We look for the share of Pb replaced by Cd that brings the volume per atom of PbSe (rock salt) to 24.8 Å³, with a tolerance of 0.3 Å³. The calculations use PBEsol as implemented in VASP 6.6.1. Runs can be carried out at 0, 25, 50, 75 and 100 % but not in between or beyond these settings.

The search begins at 100 %, with a result of 22.4 Å³. With the first run already at an end of the range and its value too low, there was just one direction left to go. Moving that way to 50 % gave 25.4 Å³.

The target is now enclosed by the results at 50 % and 100 %. Trying 75 %, which lies between them, gives 23.8 Å³. The search ends without a setting that meets the tolerance. The target of 24.8 Å³ lies between the results for 50 % and 75 %, two neighbouring settings, but neither is close enough. The nearer of the two is 50 %, with 25.4 Å³, and a straight line between the two results reaches the target at about 59 %.